To find which of 11 crystals of four elements reaches an effective hole mass of 0.499 mₑ, to within 0.100 mₑ, the candidates go through WC calculations in SIESTA 5.4.2 one at a time. Before these calculations, the crystal structures were relaxed with PBEsol.

Earlier calculations supply one number per candidate, the band gap:

| candidate | band gap (eV) |
|---|---|
| HfSiGe2O8 (Immm) | 2.1 |
| Zr2HfSiO8 (I-4) | 4.1 |
| Al2Ga2SbAs3 (Fmm2) | 0.7 |
| Li2CrCoO4 (C2/m) | 0.7 |
| ZnBe3Se2S2 (R3m) | 1.8 |
| ZrHfPb2O6 (I4mm) | 2.1 |
| Lu2ScTaO7 (Ama2) | 3.3 |
| Mg4SiGeO8 (P3m1) | 3.9 |
| Al2Ga3Sb3As2 (Imm2) | 0.3 |
| TaCoSn2O6 (Fm-3m) | 0.5 |
| YScAlN3 (Imm2) | 0.4 |

Within crystals of four elements, earlier results link a larger band gap to a larger effective hole mass in most cases. That link steers the choice.

The first candidate is Zr2HfSiO8, with an effective hole mass of 2.041 mₑ. That is too high, so the next candidate should have a smaller band gap: HfSiGe2O8, at 2.1 eV. It gives 1.573 mₑ. The value is above the target, so the next choice is Al2Ga2SbAs3, with a smaller band gap of 0.7 eV, and it gives 0.140 mₑ. Since the result is too low, the search turns to ZnBe3Se2S2, whose band gap is larger at 1.8 eV. Its result is 0.432 mₑ. That matches the target of 0.499 mₑ within the tolerance, so the search ends with this crystal.